Among 12 crystals that contain antimony, we want one whose volume per atom comes to 24.357 Å³, within 0.800 Å³. Calculations run one candidate at a time with MACE-MPA-0 in MACE. The following table gives the known mean atomic mass of each candidate.

| candidate | structure | mean atomic mass (u) |
|---|---|---|
| LaAgSb2 | P4/nmm | 122.58 |
| Ga3Sb2P | C222 | 80.61 |
| Na6BiSb | P-6m2 | 58.59 |
| AuSn8Sb | C222 | 126.84 |
| Al4SbAsN2 | P3m1 | 41.58 |
| KSrNbSbO6 | F-43m | 43.74 |
| Ba3SbN | Pm-3m | 109.55 |
| BaSrBi3Sb3 | P-4m2 | 152.15 |
| NaSbO3 | Cmcm | 38.55 |
| Li2Ni3SbO8 | R-3m | 31.41 |
| Ca3SbPO8 | R3m | 30.84 |
| Ga4SbAs2P | Pmm2 | 72.68 |

Past results for crystals that contain antimony point the way: a higher mean atomic mass has mostly come with a larger volume per atom, and the choice follows from that. We start with KSrNbSbO6, which gives a volume per atom of 14.108 Å³. Below the target. Ba3SbN has a higher mean atomic mass, 109.55 u, and gives 33.925 Å³. Drawing a straight line through the last two points, the target should sit at a mean atomic mass near 77.78 u. The closest remaining candidate is Ga3Sb2P at 80.61 u, which gives 26.442 Å³. A linear estimate based on the last two results gives a mean atomic mass of roughly 72.55 u. Among those left, Ga4SbAs2P is closest at 72.68 u. Its result is 24.267 Å³. That matches the target of 24.357 Å³, and the search ends after four runs.